### Determination of the biaxial strain in the (0001) plane that gives Zn2CdSeS2 (P3m1) a specified strain normal to the plane

The aim is to determine at which biaxial strain in the (0001) plane the strain normal to the plane of Zn2CdSeS2 (P3m1) reaches 1.8 %, within 0.2 %. This is addressed with calculations at the MACE-MPA-0+D3(BJ) level in MACE 0.3.16. Calculations are available only at -2.4, -1.2, +1.2 and +2.4 %.

A first calculation at +1.2 % yields −0.8 %. A crystal that is stretched in a plane usually gets thinner across it, as is known. As the value so far is too low, the search continues with −2.4 %, which produces 1.8 %. The result meets the target of 1.8 % within the tolerance, so the search stops after two runs.